## On the biaxial strain in the (010) plane required for a given density of BaCaTi2O6 (Amm2)

This problem asks for the biaxial strain in the (010) plane that brings the density of BaCaTi2O6 (Amm2) to 5.29 g/cm³, within 0.02 g/cm³. Each run is a PBEsol calculation in VASP. Calculations can be carried out only at the following settings: -3, -1.5, 0, +1.5 and +3 %.

At 0 %, the first calculation yields 5.08 g/cm³. It is known that stretching a crystal usually lowers its density. As the value so far is too low, the next setting lies on the side this indicates, and the run at -3 % gives 5.30 g/cm³. The result agrees with the target of 5.29 g/cm³ within the tolerance, so the search is complete after two runs. An interpolation between the runs places the exact value of 5.29 g/cm³ at about -2.86 %.